Sequential rSCAN calculations in VASP are used to identify, among 12 crystals that contain calcium, a crystal with a band gap of 2.6 eV within 0.2 eV. Crystal structures were relaxed beforehand with PBEsol.

Prior values of mean atomic mass for every candidate are given in the table below.

| candidate | mean atomic mass (u) |
|---|---|
| CaZnC2O6 (R-3) | 22.5 |
| SrCaTiSnO6 (Pmmm) | 39.0 |
| CaHgAs (P6_3/mmc) | 105.2 |
| CaZrPt4 (F-43m) | 151.9 |
| Ca3GeO (Imma) | 41.8 |
| SrCaTi2O6 (Imm2) | 31.9 |
| CaSi2 (P4_132) | 32.1 |
| CaTaVO6 (F-43m) | 40.9 |
| Ca2ZrTiO6 (P4/mmm) | 31.5 |
| CaPdF4 (I4/mcm) | 37.1 |
| Ca2ZrTiO6 (Amm2) | 31.5 |
| SrCa3O4 (Pm-3m) | 34.0 |

Previous results for crystals that contain calcium establish a tendency for the band gap to be smaller where the mean atomic mass is higher. The search makes use of this.

Starting with CaTaVO6, the band gap is 0.9 eV.

The result is too low. Next is a crystal with a lower mean atomic mass: CaZnC2O6, with 22.5 u. It gives 4.7 eV.

A linear estimate in mean atomic mass gives about 32.7 u. The best match left is CaSi2 (32.1 u), with 0.0 eV.

The value falls short of the target. Ca2ZrTiO6 (P4/mmm), whose mean atomic mass is lower at 31.5 u, is calculated next. It gives 2.9 eV.

This is above the target, so the next candidate has a higher mean atomic mass: SrCaTi2O6, with a mean atomic mass of 31.9 u. It gives 2.6 eV.

SrCaTi2O6 meets the target with 2.6 eV (target 2.6 eV), after five runs.